This search looks for the biaxial strain in the (100) plane that brings the mean nearest-neighbour distance of ZrO2 (P4_2/mnm) to 2.1170 Å (tolerance 0.0010 Å). Calculations use PBE in VASP. The available settings are limited to -2.4, -1.2, 0, +1.2 and +2.4 %, and the answer must be sought among these.

At +2.4 % the first run comes out at 2.1224 Å.

+1.2 % is the next setting to try, since the current value is too high and stretching a crystal usually moves its atoms apart. It comes out at 2.1213 Å.

A straight line through the last two runs hits the target at about -3.5 %. The nearest available setting is -2.4 %, which gives 2.0956 Å.

Since -2.4 % and +1.2 % bracket the target, 0 % is next. Result: 2.1167 Å.

That is within the tolerance, so the search stops here after four runs.

For the record, every run described so far is listed below in the order it was done.

```
strain (%)  mean nearest-neighbour distance (Å)
2.4                                      2.1224
1.2                                      2.1213
-2.4                                     2.0956
0                                        2.1167
```